Using GPAW at the PBE level, we calculate the minimum direct gap of 13 crystals of space group P3m1 that contain sulfur one at a time until a value of 0.681 eV, within 0.030 eV, is found. Structural relaxation was carried out beforehand at the rev-vdW-DF2 level.

The candidates and their known values of the mean atomic mass are given in the following table.

| candidate | mean atomic mass (u) |
|---|---|
| MgPbS2 | 73.9 |
| Zr3Se5S | 77.8 |
| Sn2SeS3 | 68.8 |
| ZnPbS2 | 84.2 |
| WMoTe3S | 115.8 |
| ScGe2SbS5 | 52.5 |
| PbSnS2 | 97.5 |
| WMoSe3S | 91.5 |
| WMoTe2SeS | 107.7 |
| B2CS | 16.4 |
| HgPbS2 | 118.0 |
| Zr3Hf2Se3S7 | 72.8 |
| Zr2SeS3 | 59.6 |

In the case of crystals of space group P3m1 that contain sulfur, earlier work shows that a higher mean atomic mass is largely associated with a smaller minimum direct gap, and the search is steered accordingly.

We begin with WMoSe3S, for which the minimum direct gap is 0.937 eV.

As this exceeds the target, a crystal with a higher mean atomic mass is chosen next: PbSnS2, with 97.5 u, which gives 0.854 eV.

The result is above the target, so WMoTe2SeS, with a higher mean atomic mass of 107.7 u, is calculated next and gives 0.698 eV.

The target is reproduced within the tolerance, and this crystal is accordingly selected.